### Matching a target ionisation energy within films with (11-20) faces that contain phosphorus

Among 11 films with (11-20) faces that contain phosphorus, we look for an ionisation energy of 5.83 eV within 0.05 eV, running r2SCAN calculations in VASP for one candidate at a time. The candidates and their mean nearest-neighbour distances, known from earlier calculations, appear in the table.

| candidate | crystal structure | film | mean nearest-neighbour distance (Å) |
|---|---|---|---|
| CaCd2P2(11-20) | P-3m1 | 8.6 Å | 2.6590 |
| GaP(11-20) | wurtzite | 3.8 Å | 2.2771 |
| AlBPN(11-20) | P3m1 | 6.3 Å | 1.6929 |
| GaInSbP(11-20) | P3m1 | 8.4 Å | 2.4926 |
| Al4SbAs2P(11-20) | P3m1 | 10.2 Å | 2.4252 |
| Ga2In3As3P2(11-20) | R3m | 8.3 Å | 2.4741 |
| Mg2PCl(11-20) | P-6m2 | 13.4 Å | 2.5396 |
| Ba2TlPCl2(11-20) | P-6m2 | 4.4 Å | 3.0130 |
| AlGaAsP(11-20) | P3m1 | 7.9 Å | 2.3582 |
| B3AsP2(11-20) | P3m1 | 6.5 Å | 1.9313 |
| GaInP2(11-20) | P3m1 | 6.0 Å | 2.3809 |

Among films with (11-20) faces that contain phosphorus, a larger mean nearest-neighbour distance mostly goes with a lower ionisation energy, according to earlier results. The search uses this to pick candidates. The search begins with AlGaAsP(11-20). Its ionisation energy is 5.67 eV. We are below the target and move to a smaller mean nearest-neighbour distance: B3AsP2(11-20), at 1.9313 Å, yields 5.81 eV. The result identifies this crystal as the one sought, which completes the search.